Question: at which pressure does the density of SrO (rock salt) reach 5.13 g/cm³, within 0.02 g/cm³? Calculations with PBE in SIESTA are used to find out. Runs can be done only at 0, 2, 4, 6 and 8 GPa.

Beginning with 0 GPa, the value comes out at 4.93 g/cm³. So far the value is too low. Known from physics: pressure raises the density. Next run uses 2 GPa and gives 5.03 g/cm³.

The last two runs, joined by a straight line, put the target near 4.0 GPa. Next is 4 GPa, the nearest available, with 5.13 g/cm³. Target reached, and the search ends after three runs.